Finding a crystal with a given minimum direct gap among crystals that contain selenium

The goal is a minimum direct gap of 1.84 eV, within 0.05 eV. The candidates are 16 crystals that contain selenium. We compute them one by one using GLLB-SC in GPAW. Before these calculations, the crystal structures had been relaxed. The method for that was r2SCAN+D3(BJ). For each candidate, the mean atomic mass is already known. Here it is:

```
candidate,mean atomic mass (u)
Ga8Te3Se5 (P3m1),83
GaIn3Se4 (P3m1),91
W2MoSeS5 (Cm),78
GaSe (R3m),74
Se3Cl2 (P2_1/c),62
ZrSeS (C2/m),67
HfSn4Se10 (P-3m1),96
Sn3Se4S2 (R3),82
SnSeS (C2/m),77
ZrSn2Se3S3 (Cm),74
Ga2TeSe (P6_3mc),87
Ga6In2Te3Se5 (P3m1),89
Zr3Se2S4 (P-1),62
Sn3Se2S4 (P-1),71
Bi2TeSe2 (R-3m),141
W2SeS3 (P2_1/m),90
```

Earlier results give us a hint for crystals that contain selenium. Those with a higher mean atomic mass mostly have a smaller minimum direct gap. We let this guide the choice.

We start with Sn3Se2S4. The result is 2.20 eV. Above target. We go to Ga2TeSe, with its higher mean atomic mass of 87 u, and get 1.09 eV. A linear estimate from the last two points says the mean atomic mass should be about 76 u. The closest remaining candidate is SnSeS, with 77 u. Its result is 1.95 eV. Fit a line through the two latest results. It suggests a mean atomic mass of roughly 78 u. Among the rest, W2MoSeS5 is closest with 78 u. That gives 2.03 eV. The result for W2MoSeS5 moved away from the target. That goes against the rule of thumb. So the mean atomic mass is not all that matters. To bring the value down, we picked Ga8Te3Se5, with a higher mean atomic mass of 83 u, and obtained 1.03 eV. Use the last two results for a linear estimate. It gives a mean atomic mass near 79 u. The best match left is Sn3Se4S2, at 82 u, which gives 1.85 eV. This meets 1.84 eV within the tolerance. So the search has found its crystal.